For LaNbAlPbO6 (F-43m), the biaxial strain in the (111) plane is sought that gives a volume per atom of 12.004 Å³ to within 0.010 Å³. Each setting is evaluated with r2SCAN in the unnamed plane-wave code. Because the runs were restricted to -1, 0, +1 and +2 %, intermediate settings are not considered here.

A first calculation is made at 0 % and gives 12.087 Å³. It is known that stretching a crystal usually gives it more volume. With the current value too high, the search therefore continues at −1 %, where the result is 12.002 Å³. That value is acceptable, and the search is complete. By interpolation between the runs, the value of exactly 12.004 Å³ corresponds to about −0.98 %.